### Finding the pressure that gives Ge4TeSeS2 (I-4m2) a chosen mean nearest-neighbour distance

Here we search for the pressure that gives Ge4TeSeS2 (I-4m2) a mean nearest-neighbour distance of 2.696 Å, to within 0.005 Å. The calculations are done with PBE, using VASP 6.6.1. We cannot choose any setting we like here. The only ones we can run are 0, 2, 4 and 8 GPa.

We begin at 8 GPa. This first run gives 2.631 Å. The value so far is too low. We know that pressure usually brings the atoms closer together, so the next setting should lie on the side this points to. We try 4 GPa, which gives 2.672 Å. A linear estimate from the last two runs puts the target at about 1.7 GPa. The nearest setting we can use is 2 GPa, which gives 2.697 Å. We have reached 2.696 Å within the tolerance, and the search ends here.